**A search over crystals of space group R3m that contain sulfur for a chosen value of minimum direct gap**

We have 12 crystals of space group R3m that contain sulfur and want one with a minimum direct gap of 1.5 eV, allowing 0.1 eV. Calculations with r2SCAN in VASP 6.6.1 are made for one candidate at a time. The crystal structures used here had been relaxed beforehand with PBE.

The table below lists the mean atomic mass of each candidate, which is already known.

```
candidate  mean atomic mass (u)
GeSn4Te4S                 109.0
Zn4SnS5                    54.1
HgPbS2                    118.0
Zn5Se2S3                   58.1
CdPbS2                     95.9
ZnPbS2                     84.2
MgZn3CdS5                  49.3
CdS                        72.2
Mg2SeS                     39.9
YTlSeS                    101.1
Cd5SeS4                    76.9
Pb7Se3S4                  129.7
```

Earlier results for crystals of space group R3m that contain sulfur show that those with a higher mean atomic mass mostly have a smaller minimum direct gap. We use this to guide the choice.

1. First we calculate GeSn4Te4S and find 0.5 eV.
2. We fall short of the target, so the next candidate is CdS, with a lower mean atomic mass of 72.2 u. Its result is 1.5 eV.

That is close enough to the target of 1.5 eV, so this crystal is our answer.